The aim is a shear modulus of 163 GPa for AlN (wurtzite), within 10 GPa, by changing the share of Al replaced by B. Each setting was calculated with PBEsol, using Quantum ESPRESSO. One thing to be aware of is that the setting cannot be varied freely. Runs are possible at 0, 50, 75 and 100 % and at no other values.

I started at 100 %, which gives 389 GPa. Starting at an extreme setting has a useful consequence here: the value was too high, so every remaining candidate lies on the same side. The next run used 50 % and returned 165 GPa. This result is within the tolerance, which ends the search.